A search was made for the pressure that brought the mean nearest-neighbour distance of Zn2SeS (R3m) to 2.362 Å, within 0.002 Å, using calculations with Stillinger-Weber in LAMMPS 22 Jul 2025. The calculations were restricted to 0, 1, 2 and 3 GPa, and no other settings were available.

The search began at 0 GPa, where the result was 2.383 Å.

The current value was too high, and because pressure usually brings the atoms closer together, the search turned to the side this implied. At 2 GPa the result was 2.365 Å.

The last step had gone in the right direction but not far enough, so the next run was made further on, at 3 GPa. It gave 2.357 Å.

No available setting met the tolerance. The target, 2.362 Å, fell between the results at 2 GPa and 3 GPa, and of these 2 GPa came nearest, giving 2.365 Å. Linear interpolation between them suggested a setting of about 2.4 GPa.

Every run mentioned above appears in the following table, arranged in the order of execution.

| pressure (GPa) | mean nearest-neighbour distance (Å) |
|---|---|
| 0 | 2.383 |
| 2 | 2.365 |
| 3 | 2.357 |